### Target effective electron mass among crystals of three elements

Target: an effective electron mass of 1.337 mₑ within 0.040 mₑ, among 11 crystals of three elements. Each candidate is calculated in turn with PBEsol in VASP.

The table lists the band gap of each candidate, as obtained in earlier calculations.

```
candidate  structure  band gap (eV)
ScGaO3        I4/mcm           2.52
KAuSe           Cmcm           1.74
NaAlS2      I4_1/amd           2.08
BaLiBi      P6_3/mmc           0.43
Sc2GaN3         Immm           0.76
Sr4Ti3O10     I4/mmm           1.82
ZrHf5N8          I-4           1.63
ScAlO3          C2/m           4.16
NaLuS2          R-3m           2.08
MoSO6         P42_12           0.33
Y4GaN5           R3m           0.94
```

Earlier results for crystals of three elements show that a larger band gap mostly goes with a larger effective electron mass. This guides the choice among the candidates.

MoSO6 comes first and gives 0.930 mₑ. Too low, hence a larger band gap. ZrHf5N8, at 1.63 eV, gives 0.564 mₑ. ZrHf5N8 moved the result away from the target, so the band gap is not the only factor. The search continues. Since the value is too low, the search moves to a larger band gap: ScAlO3 (4.16 eV), giving 1.311 mₑ. The value falls inside the tolerance, so the search stops with this crystal.